At which strain along [0001] under uniaxial stress does the transverse strain of CrSi2 (P6_422) reach 0.57 %, within 0.05 %? Calculations with LDA in SIESTA answer this. The possible settings are -2.4, -1.2, +1.2 and +2.4 %, and no others.

A first calculation at +2.4 % yields -0.46 %.

Because a crystal that is stretched in one direction usually shrinks across it, a result that is too low points to +1.2 %. That run gives -0.24 %.

From a straight line through the last two runs, the estimate is -3.2 %. The run at -2.4 %, nearest to it, gives 0.54 %.

That is within tolerance, so no further run is needed. The search took three runs.